### Steering GaInSnO5 (P2/m) towards a target band gap through the biaxial strain in the (001) plane

We set out to find which biaxial strain in the (001) plane gives GaInSnO5 (P2/m) a band gap of 1.363 eV, within 0.010 eV, by calculating with PBE in VASP. Only certain settings are open to the calculations here, namely -4.5, -3, -1.5 and 0 %.

The opening run is made at 0 % and returns 1.236 eV. The search began at an extreme setting, and the result came out too low. That leaves settings on one side only. Trying -3 % next gives 1.451 eV. If the last two results are joined by a straight line, the target lies at about -1.8 %. The nearest setting available, -1.5 %, gives 1.361 eV. That lies within the tolerance, and no further runs are needed.